### Selecting among crystals of three elements by density

Among 8 crystals of three elements, we want the one whose density lies within 0.1 g/cm³ of 6.0 g/cm³. We calculate the density for one candidate at a time with r2SCAN, using VASP 6.6.1. We already have the mean atomic mass for all candidates, as listed here.

```
candidate,mean atomic mass (u)
AlB3N4 (Amm2),14
Be3AsP (Pmm2),27
Cu5Ag3O4 (C2),59
Co2GeO4 (spinel),36
Al4CuRh (P4/mmm),46
SnSiO4 (Cmmm),35
TiVN2 (P4/mmm),32
ZrV4N5 (Immm),37
```

In earlier results for crystals of three elements, candidates with a higher mean atomic mass mostly showed a higher density. That trend guides the selection here.

We start with AlB3N4. It gives 3.4 g/cm³. Since the value is too low, the next choice is ZrV4N5, whose mean atomic mass of 37 u is higher. It yields 6.4 g/cm³. A straight line through the last two results suggests a mean atomic mass near 34 u. SnSiO4, at 35 u, is the nearest remaining candidate and yields 5.9 g/cm³. That meets the requirement, and this crystal is the one the search was after. The search took three runs.